**Share of Sb replaced by As as a control on the density of ScSbTeSe2 (R3m)**

Our target is a density of 5.43 g/cm³ for ScSbTeSe2 (R3m), within 0.01 g/cm³. We vary the share of Sb replaced by As and calculate each setting with r2SCAN+D3(BJ) in VASP. Runs are available at 0, 25, 50, 75 and 100 % and at no other setting, so the answer must be one of these.

The first run, at 75 %, gives 5.45 g/cm³. The value lies above the target. A single run gives no direction, so we add a second run at 25 %, which gives 5.49 g/cm³. The last step goes the wrong way, so we try 100 %, on the other side. It gives 5.43 g/cm³. That value lies close enough to the target, 5.43 g/cm³, and we stop after three runs.